Calculations with PBE in GPAW are used to find the biaxial strain in its plane at which the density of states near the Fermi level of ReMoS4 (single layer) comes to 0.524 states/eV per atom, within 0.005 states/eV per atom. The available runs cover -1.6, -0.8, 0, +0.8 and +1.6 % and nothing in between.

We start at +0.8 % and obtain 0.579 states/eV per atom. That is too high, and a single run does not show which way to go, so a second run follows at +1.6 %. It gives 0.592 states/eV per atom. Since the result moved away from the target, the next run is at 0 %, on the opposite side. It returns 0.549 states/eV per atom. Treating the change between the last two runs as linear, we expect the target near -0.93 %. The run at -0.8 %, the nearest available, gives 0.521 states/eV per atom. This lies close enough to the target to end the search.